### Finding a crystal with a set ionisation energy among films that contain niobium

We have 14 films that contain niobium and want one with an ionisation energy of 7.510 eV, allowing 0.100 eV. Calculations with PBEsol in GPAW are made for one candidate at a time.

We start from values of band gap that were already calculated for every candidate:

```
candidate       crystal structure    film  band gap (eV)
Nb2Te3(010)                  C2/m   3.6 Å          0.169
NbAlO4(100)                  C2/m  17.4 Å          3.159
NbBiTe4(100)               Pmn2_1   3.8 Å          1.478
YNbO4(001)                   P2/c  13.1 Å          3.347
NbInO4(001)                  P2/c  10.3 Å          2.693
NbSiC2(11-20)              P6_3mc   6.4 Å          0.493
NbVO5(010)                     Cm   7.4 Å          1.932
LaNbSi2O8(100)              I-4m2   6.9 Å          2.633
NaNbO3(11-20)                 R3c   5.5 Å          3.322
NbVBi2O8(100)               I-4m2   3.7 Å          3.277
Nb2O5(100)                   C2/m  19.3 Å          1.271
TaNbO5(010)                    Cm   5.8 Å          2.401
NbNO(001)                  P2_1/c  10.2 Å          1.559
LuNbO4(110)              I4_1/amd  10.1 Å          3.706
```

For films that contain niobium, earlier results suggest that band gap and ionisation energy mostly rise together. A candidate with a larger band gap is therefore likely to have a higher ionisation energy, and we choose accordingly.

1. The first candidate is NaNbO3(11-20), and its ionisation energy comes out as 5.824 eV.
2. We fall short of the target, so the next candidate is LuNbO4(110), with a larger band gap of 3.706 eV. Its result is 7.441 eV.

This value is within the tolerance, so this crystal is the one we wanted.